# Setting the mean nearest-neighbour distance of Y2Mn2O7 (Fd-3m) by biaxial strain in the (001) plane

Target: a mean nearest-neighbour distance of 2.0060 Å for Y2Mn2O7 (Fd-3m), within 0.0010 Å. Setting: biaxial strain in the (001) plane. Method: SevenNet-l3i5 in SevenNet 0.13.0. For this, the options are -1.5, -0.75, 0, +0.75 and +1.5 %, with nothing outside that list.

The search opens with a run at 0 %. The result is 2.0126 Å. So far the result is too high, and stretching a crystal usually moves its atoms apart. That points to -0.75 %, and the run there gives 2.0061 Å. Close enough to 2.0060 Å, so no further runs are needed.